This search looks among 9 crystals of space group Cmcm for a band gap of 1.530 eV, within 0.200 eV, calculating one candidate at a time with PBE in CP2K. Structures used here come from an earlier relaxation with PBEsol. Known values of mean atomic mass for all candidates are as follows.

```
candidate  mean atomic mass (u)
TaSbO5                    54.67
NaH2ClO                   15.29
LiH2ClO                   12.08
Ag2S                      82.60
SrNiTeO                   72.48
Ga2O3                     37.49
HgPbO3                    91.16
RbY2CuS4                  56.88
KH2ClO                    18.51
```

For crystals of space group Cmcm, earlier results indicate that the band gap is mostly smaller where the mean atomic mass is higher, which informs the choice of candidate.

First, NaH2ClO is calculated, giving 5.192 eV. Too high. Next comes RbY2CuS4, whose mean atomic mass is higher at 56.88 u, and it gives 0.913 eV. A straight line through the last two results puts the target at a mean atomic mass of about 50.88 u. Of those left, TaSbO5 comes nearest (54.67 u), and it gives 1.284 eV. Too low. Next comes Ga2O3, whose mean atomic mass is lower at 37.49 u, and it gives 1.443 eV. The search is complete, since this crystal's result is within the tolerance.